The mean nearest-neighbour distance of TiO2 (P4_2/mnm) should come to 1.882 Å, give or take 0.003 Å. We vary the thickness of a film with (100) faces and compute the mean nearest-neighbour distance with rigid-ion Morse in LAMMPS. The available settings are 4.6, 6.9, 9.2 and 11.5 Å. No other settings can be run.

Starting at 6.9 Å yields 1.864 Å. The result is below the target. A single run cannot tell the direction, so the next one is at 4.6 Å. It gives 1.829 Å. Going this way does not help. At 9.2 Å, on the other side, the result is 1.883 Å. That is close enough to 1.882 Å. The search stops after three runs.